The change in volume per atom of antimony-doped crystals and the search for a target value

Search over 11 antimony-doped crystals for a change in volume per atom of 2.8 % within 0.2 %. Method: PBE in the unnamed code, one candidate per run.

Each candidate's distance to the site's neighbours, taken from earlier calculations, is listed below.

\begin{tabular}{lrrr}
\hline
candidate & crystal structure & defect & mean distance to neighbours (Å) \\
\hline
Sn4PbTe4Se & Fmm2 & Sb-doped, cell of 30 atoms & 3.1332 \\
W3Si4Ge2 & C2/m & Sb-doped, cell of 27 atoms & 2.7576 \\
Pt3IrSi4 & Pm & Sb-doped, cell of 32 atoms & 2.7376 \\
NaLiSn4As4 & P2/m & Sb-doped, cell of 30 atoms & 2.7015 \\
Zn3Be2Te3Se2 & R3m & Sb-doped, cell of 30 atoms & 2.5723 \\
InAlN2 & Cm & Sb-doped, cell of 36 atoms & 2.4814 \\
ZnCr2S4 & spinel & Sb-doped, cell of 28 atoms & 2.6170 \\
TeSe & C2 & Sb-doped, cell of 36 atoms & 2.6972 \\
MgTiO3 & R-3 & Sb-doped, cell of 40 atoms & 2.2467 \\
Li2MgBi & P4/mmm & Sb-doped, cell of 32 atoms & 3.0601 \\
LaIrGe3 & I4mm & Sb-doped, cell of 25 atoms & 2.5656 \\
\hline
\end{tabular}

For antimony-doped crystals, earlier results link a larger distance to the site's neighbours mostly to a smaller change in volume per atom. The next candidate is picked accordingly. Sb-doped Zn3Be2Te3Se2 comes first and yields -0.5 %. Too low, hence Sb-doped MgTiO3, with distance to the site's neighbours 2.2467 Å, which is smaller. It gives 2.9 %. So this crystal is the one sought.